The question here is which strain along [001] under uniaxial stress brings the volume per atom of Nb3Sb (Pm-3n) to 18.31 Å³ within 0.02 Å³, and we address it with PBE in GPAW 26.7.0. Runs were possible at -1.6, -0.8, 0, +0.8 and +1.6 % and at no other settings, which limits the question to these points.

A first calculation at 0 % gives 18.45 Å³. The value so far was too high. Because stretching a crystal usually gives it more volume, the next run used -0.8 %, which gave 18.37 Å³. Drawing a straight line through the last two results places the target near -1.40 %. The run at -1.6 %, the nearest possible setting, gives 18.30 Å³. This meets the target of 18.31 Å³ within the tolerance, and the search stops.